### Share of Ge replaced by Si needed for a chosen density in Ge (diamond)

This entry tracks a search for the share of Ge replaced by Si that brings the density of Ge (diamond) to 4.632 g/cm³, within 0.200 g/cm³, using Tersoff calculations in LAMMPS. Bear in mind that we can only look at 0, 25, 50, 87.5 and 100 %, since those are the settings for which runs can be done here.

Starting from 0 %, the first result is 5.330 g/cm³.

The first run sat at one end of the available settings and its value came out too high. That leaves only the settings on one side, so the next run uses 25 %, which gives 4.655 g/cm³.

The search is finished: the result lies within the tolerance, reached in two runs.